Target: a volume per atom of 12.535 Å³ for Si2Ge3SnN8 (Pm), within 0.010 Å³. Variable: strain along [010] under uniaxial stress. Method: SevenNet-0 in SevenNet. For this search, runs are limited to -1.6, -0.8, 0, +0.8 and +1.6 %.

Starting point: 0 %, with a result of 12.644 Å³. The current value is too high. Since stretching a crystal usually gives it more volume, the next run moves to −0.8 %, which gives 12.587 Å³. The last two runs define a straight line that meets the target at about −1.53 %. At −1.6 %, the nearest setting available, the result is 12.531 Å³. This is within the tolerance of the target, and the search stops after three runs.

The table that follows summarizes every run, in the order in which it was made.

| strain (%) | volume per atom (Å³) |
|---|---|
| 0 | 12.644 |
| −0.8 | 12.587 |
| −1.6 | 12.531 |